Target: a Young's modulus of 87.7 GPa ± 4.0 GPa, among 12 crystals of space group Amm2. Each Young's modulus is calculated individually with EAM in LAMMPS. Known values of mean nearest-neighbour distance from earlier calculations are collected here for all candidates.

| candidate | mean nearest-neighbour distance (Å) |
|---|---|
| Fe2NiCu4Pt | 2.509 |
| Fe3CoAuPd | 2.595 |
| TiAl4Cu | 2.784 |
| Co9Cu | 2.498 |
| TaW3Mo2 | 2.744 |
| Al5Ag3 | 2.856 |
| Fe7Co5NiPt | 2.448 |
| Fe3Ni5Pt4 | 2.507 |
| Fe4CoNi2Pd | 2.530 |
| Fe9NiPdPt | 2.542 |
| Fe3Ni5 | 2.494 |
| Fe3CoCuPd | 2.553 |

The choice of candidate follows a trend seen in earlier results for crystals of space group Amm2: a larger mean nearest-neighbour distance mostly comes with a lower Young's modulus. Starting with Al5Ag3, we obtain a Young's modulus of 79.0 GPa. The result is below the target. We move to a smaller mean nearest-neighbour distance and try TiAl4Cu (2.784 Å), which gives 88.0 GPa. The search therefore ends here, with this crystal as the one sought.